The question addressed is which of 12 crystals of space group Pm has an effective electron mass of 2.089 mₑ, within 0.050 mₑ. The effective electron mass is calculated one candidate at a time with r2SCAN in VASP 6.6.1. For each candidate, the minimum direct gap has been determined in earlier calculations. These values are collected in the table below.

| candidate | minimum direct gap (eV) |
|---|---|
| Al3InO6 | 2.664 |
| MgZn3Te2Se2 | 1.607 |
| AlIn7N8 | 0.362 |
| B4PN3 | 1.922 |
| LaLuY2O6 | 4.516 |
| ZrHfSi2O8 | 4.855 |
| Al4SbAs2P | 1.038 |
| Zn5HgS6 | 1.784 |
| Zn5HgTe6 | 1.193 |
| Zn5HgSe6 | 1.125 |
| ScAl3In4N8 | 1.430 |
| Al2In2BiAs3 | 0.314 |

The selection is guided by a trend seen in earlier results for crystals of space group Pm: where the minimum direct gap is larger, the effective electron mass is mostly larger as well.

A first calculation was made for B4PN3, giving 0.427 mₑ. The value is too low. The search moves to a larger minimum direct gap. For ZrHfSi2O8, with 4.855 eV, the result is 2.089 mₑ. With this result, the crystal sought is identified, and the search is stopped.